The aim is to find, among 15 crystals that contain hafnium, one with a formation energy of -1.6232 eV/atom, to within 0.1000 eV/atom. The formation energy is calculated with SevenNet-l3i5 in SevenNet, one candidate at a time.

The mean nearest-neighbour distance of each candidate, from earlier calculations, is listed below.

| candidate | structure | mean nearest-neighbour distance (Å) |
|---|---|---|
| HfNbCN | R3m | 2.25 |
| HfNb3O8 | C2/m | 2.06 |
| HfNbSiC | R3m | 2.35 |
| Zr2HfTiN4 | Cm | 2.24 |
| HfPtGe2 | Pmn2_1 | 2.64 |
| Hf2Ti3O10 | R-3m | 2.08 |
| ZrHf2SnO8 | I-42m | 2.04 |
| Hf8Al3Ga | P422 | 2.80 |
| Hf2GePbO6 | P4/mmm | 2.22 |
| HfCo3Ir3As4 | Amm2 | 2.42 |
| HfTiBr6 | Fm-3m | 2.62 |
| Hf2SiSnO8 | P-1 | 1.92 |
| Hf2SN2 | P-3m1 | 2.26 |
| ScHf5 | P-62m | 3.15 |
| CsHf2AlS5O | Amm2 | 2.32 |

Among crystals that contain hafnium, a larger mean nearest-neighbour distance has mostly gone with a higher formation energy in earlier results. The choice follows this.

The first candidate is HfNbCN, with a formation energy of -1.1276 eV/atom. Above target. Next is Hf2Ti3O10, whose mean nearest-neighbour distance is smaller, at 2.08 Å. It returns -3.0365 eV/atom. The straight line through the two latest results meets the target at a mean nearest-neighbour distance near 2.21 Å. The next candidate, Hf2GePbO6 (2.22 Å), returns -2.3533 eV/atom. The last result is too low, so a crystal with a larger mean nearest-neighbour distance comes next: Zr2HfTiN4, at 2.24 Å. It gives -1.6517 eV/atom. Target met: Zr2HfTiN4 gives -1.6517 eV/atom, after four runs in all.